Calculations with LDA in SIESTA 5.4.2 are used to determine the biaxial strain in the (10-10) plane at which the mean nearest-neighbour distance of LiAg2H6 (P321) equals 1.819 Å, within 0.001 Å. Runs can be performed at -3, -1.5, 0, +1.5 and +3 %, and at no other setting.

Run 1 is made at 0 % and gives 1.816 Å. It is known that stretching a crystal usually moves its atoms apart. As the value was too low, the search moved to +3 %, and the result was 1.821 Å. Linear estimation from the last two runs places the target near +1.8 %. The closest available setting, +1.5 %, gives 1.818 Å. This meets the target within the tolerance. In total, three runs were needed.